# Finding the biaxial strain in the (001) plane at which Al2InN3 (I-4m2) reaches the wanted mean nearest-neighbour distance

We want to know at which biaxial strain in the (001) plane the mean nearest-neighbour distance of Al2InN3 (I-4m2) comes to 1.9208 Å, give or take 0.0010 Å. The calculations were done with PBEsol in VASP 6.6.1. I should say that runs are possible at -4.5, -3, -1.5 and 0 % and at nothing in between.

The first run, at 0 %, gave 1.9468 Å. The value so far is too high. Since stretching a crystal usually moves its atoms apart, the next setting belongs on the side that corrects this, so I tried -3 %, which gives 1.9294 Å. The linear estimate from the two latest runs is about -4.5 %. At -4.5 %, the nearest setting available, the result was 1.9204 Å. That meets the target within the tolerance, so there was no need to go further. In all, the search used three runs.

For reference, this is the full list of runs, in the same order as they were carried out.

\begin{tabular}{lr}
\hline
strain (\%) & mean nearest-neighbour distance (Å) \\
\hline
0 & 1.9468 \\
-3 & 1.9294 \\
-4.5 & 1.9204 \\
\hline
\end{tabular}